The share of N replaced by As is varied until the Debye temperature of InN (zinc blende) lies within 7.00 K of 275.93 K. The Debye temperature is obtained with r2SCAN in VASP. Only the settings 0, 25, 50, 75 and 100 % are available for calculation.

Run 1 is at 75 % and gives 255.83 K. This value is too low. One run does not show which way to move, so a second run is made at 50 %. It gives 275.72 K. This result matches the target of 275.93 K within the tolerance. The search ends here, after two runs.